## Finding the biaxial strain in the (001) plane that gives WSe3 (P4/mbm) the wanted minimum direct gap

We want the biaxial strain in the (001) plane at which WSe3 (P4/mbm) has a minimum direct gap of 1.16 eV, within 0.01 eV. The calculations for this are done with HSE06@PBE in GPAW 26.7.0. Keep in mind that the structures were first relaxed with PBE+D3(BJ), and only then were the values calculated with another method. We can only run the calculations at the following settings: -0.75, 0, +0.75 and +1.5 %. Values in between are not available.

At 0 %, the first calculation gives 1.18 eV. The result is too high, but a single run does not show which way to move. A second run at +1.5 % gives 1.24 eV. A linear estimate based on the last two runs points to about -0.50 %. At -0.75 %, the nearest available setting, the result is 1.16 eV. This is close enough to 1.16 eV: -0.75 % gives 1.16 eV. In total, we made three runs.

For an overview, the following table collects all the runs in the order they were carried out.

| strain (%) | minimum direct gap (eV) |
|---|---|
| 0 | 1.18 |
| 1.5 | 1.24 |
| -0.75 | 1.16 |